We determine the strain along [001] under uniaxial stress at which PdPtSi (half-Heusler) has a transverse strain of -1.16 %. The tolerance is 0.10 %. Calculations use PBE as implemented in GPAW. Calculations are available only at -3, -1.5, +1.5 and +3 %.

We start at -1.5 %. This gives 0.78 %. The current result is too high. It is known that a crystal that is stretched in one direction usually shrinks across it. This points to +1.5 %, which yields -0.88 %. The previous step helped but did not reach the target. We extend to +3 %, which gives -1.51 %. The target of -1.16 % lies between the results for +1.5 % and +3 %. These are neighbouring settings. Neither result lies within the tolerance. The closest is +1.5 %, with -0.88 %. Linear interpolation reaches the target at about +2.2 %.

The full sequence of runs is summarized below.

<table>
<tr><th>strain (%)</th><th>transverse strain (%)</th></tr>
<tr><td>-1.5</td><td>0.78</td></tr>
<tr><td>1.5</td><td>-0.88</td></tr>
<tr><td>3</td><td>-1.51</td></tr>
</table>